# The uniaxial strain along z required for a chosen shortest interatomic distance in MgTe (wurtzite)

In this exercise, the uniaxial strain along z is varied until the shortest interatomic distance of MgTe (wurtzite) equals 2.801 Å within 0.002 Å. The values are calculated with PBE using the unnamed plane-wave code. Calculations are available only at the following settings: -1.75, -1.4, 0 and +2.55 %.

We begin at +2.55 %, which yields 2.837 Å. We know from physics that stretching a crystal usually moves its atoms apart. With the present value too high, the appropriate next setting is -1.4 %, and the calculation there gives 2.805 Å. A linear estimate from the last two results places the target near -1.89 %. We therefore run at -1.75 %, the nearest setting available, and obtain 2.801 Å. The result therefore meets the target within the tolerance. In total, three runs were needed.